# Finding the biaxial strain in the (0001) plane that gives Ga2TeSe (P6_3mc) a desired volume per atom

Calculations with PET-MAD-S 1.6+D3(BJ) in UPET 0.3.1 are used to determine the biaxial strain in the (0001) plane at which Ga2TeSe (P6_3mc) reaches a volume per atom of 26.347 Å³, allowing a deviation of 0.100 Å³. Calculations are available only at -3, -1.5, 0, +1.5 and +3 %, so the answer can be given only in terms of these settings.

Starting at 0 %, the first run returns 27.262 Å³. The present value is too high. Given that stretching a crystal usually gives it more volume, the appropriate step is towards -3 %, and the run at that setting returned 26.029 Å³. The target therefore lies between the results at -3 % and 0 %, so the next run is made at -1.5 %, between the two, and gives 26.649 Å³. The search ends without a setting that meets the tolerance. The target of 26.347 Å³ lies between the results at the neighbouring settings -3 % and -1.5 %, yet neither comes close enough, the nearer being -1.5 % with 26.649 Å³. A straight line between the two results would reach the target at about -2.2 %.